# Finding the biaxial strain in the (010) plane at which GeSn5 (Cm) reaches a target density

This section determines which biaxial strain in the (010) plane brings the density of GeSn5 (Cm) to 5.39 g/cm³ within 0.01 g/cm³, using PET-MAD-S 1.6 in UPET 0.3.1. Calculations are available only at 0, +1.2, +2.4 and +3.6 %.

Beginning at 0 %, the calculation returns 5.52 g/cm³. So far the value is too high. It is known that stretching a crystal usually lowers its density. The next run accordingly used +1.2 % and obtained 5.46 g/cm³. A straight line through the last two runs reaches the target at about +2.6 %. The nearest available setting is +2.4 %, which gives 5.39 g/cm³. This meets the target 5.39 g/cm³ within the tolerance, and no further run is needed.

Every run mentioned above appears in the following table, ordered as the runs were carried out.

| strain (%) | density (g/cm³) |
|---|---|
| 0 | 5.52 |
| 1.2 | 5.46 |
| 2.4 | 5.39 |